Finding the pressure that gives Mg2C3 (Pnnm) a chosen lattice parameter b

For Mg2C3 (Pnnm), the goal is a lattice parameter b of 6.16 Å, with a tolerance of 0.01 Å. The setting to vary is the pressure, and each run is a PBEsol calculation in GPAW 26.7.0. The available runs cover 0, 3, 6 and 12 GPa and nothing in between.

The search opens at 0 GPa, where the result is 6.39 Å. So far the result is too high, and pressure usually shortens the lattice parameters. That points the search toward 3 GPa, where the value becomes 6.32 Å. The last two results, joined by a straight line, suggest about 9.9 GPa. At 12 GPa, the nearest setting on offer, the value is 6.16 Å. The value meets the target of 6.16 Å within the tolerance. The search is complete after three runs.

For reference, the runs appear below in the sequence in which they were made.

\begin{tabular}{lr}
\hline
pressure (GPa) & b (Å) \\
\hline
0 & 6.39 \\
3 & 6.32 \\
12 & 6.16 \\
\hline
\end{tabular}